For Be2Si (Fm-3m), we search for the pressure that brings the volume per atom to 11.80 Å³, allowing a deviation of 0.10 Å³. All runs use r2SCAN in the unnamed plane-wave code. Only the following settings are available for runs: -1, 0, 1.8, 4.2, 9, 18, 30, 45 and 60 GPa.

The run at 0 GPa comes first and gives 12.29 Å³. Our current result is too high. We know that pressure lowers the volume per atom, and this tells us to move to 1.8 GPa. There the value is 12.08 Å³. If the value changes linearly, the target lies at about 4.2 GPa. So we take 4.2 GPa, the nearest setting, and find 11.82 Å³. This result is close enough to the target of 11.80 Å³, and we stop here after three runs.